**Tuning the mean nearest-neighbour distance of NiCuRu (Imm2) by strain along [010] under uniaxial stress**

Calculations with PBEsol, carried out in GPAW 26.7.0, are used to find the strain along [010] under uniaxial stress at which NiCuRu (Imm2) has a mean nearest-neighbour distance of 2.505 Å, to within 0.001 Å. At settings other than 0, +0.8, +1.6 and +2.4 %, no runs could be done.

Starting at 0 %, one obtains 2.523 Å. Since the search began at an end of the range and the result there is too high, only one side of the range is left to examine. The calculation at +1.6 % gives 2.511 Å. A linear estimate from the last two results places the target near +2.40 %. The run is made at +2.4 %, the closest available setting, and yields 2.505 Å. The deviation from the target is now within the tolerance, and the search is concluded.